Among 11 films with (11-20) faces, we look for a surface energy of 1.09 J/m², within 0.10 J/m², and run PET-MAD-S 1.6 in UPET on one candidate at a time.

From earlier calculations, the mean nearest-neighbour distance of each candidate is known:

```
candidate          crystal structure   film  mean nearest-neighbour distance (Å)
Ti2Ga(11-20)                P6_3/mmc  9.0 Å                                2.651
LiCdSn(11-20)               P6_3/mmc  9.6 Å                                2.924
WMoB4(11-20)                     R3m  6.0 Å                                1.879
SrCaCu2Sb2(11-20)              P-3m1  6.8 Å                                2.728
ZnPtSn2(11-20)                 P-3m1  8.8 Å                                2.634
IrRu(11-20)                     R-3m  4.0 Å                                2.495
PtTeSe(11-20)                   P3m1  3.9 Å                                2.491
InAg3(11-20)                   P-6m2  7.7 Å                                2.823
Si2GeSnC2(11-20)                P3m1  7.0 Å                                1.977
ZnSiN2(11-20)                   P3m1  6.2 Å                                1.744
CaAlSi(11-20)                  P-6m2  8.4 Å                                2.686
```

The search draws on earlier results for films with (11-20) faces, in which the surface energy is mostly lower where the mean nearest-neighbour distance is larger. We begin with WMoB4(11-20), which gives 2.95 J/m². Since the value lies above the target, we choose a larger mean nearest-neighbour distance and calculate SrCaCu2Sb2(11-20) (2.728 Å), which gives 0.94 J/m². A linear estimate from the last two results suggests a mean nearest-neighbour distance of about 2.665 Å. Among those left, Ti2Ga(11-20) is nearest, at 2.651 Å. Its result is 2.04 J/m². From a linear estimate, the target lies at a mean nearest-neighbour distance of about 2.718 Å. Among the candidates left, CaAlSi(11-20) is closest with 2.686 Å, giving 1.13 J/m². It is the crystal the search is after, so no further candidate is checked.